**Choosing the pressure that gives Al2B4PN5 (P3m1) a wanted mean nearest-neighbour distance**

At which pressure does the mean nearest-neighbour distance of Al2B4PN5 (P3m1) come to 1.654 Å, within 0.001 Å? This is answered with calculations in VASP, using r2SCAN+D3(BJ). We can run calculations at the following settings only: 0, 1.5, 3 and 6 GPa.

A first calculation at 0 GPa yields 1.660 Å.

The current value is too high. From physics, pressure usually brings the atoms closer together. The search therefore moves to 3 GPa. This run gives 1.654 Å. That meets the target of 1.654 Å. No further runs are needed.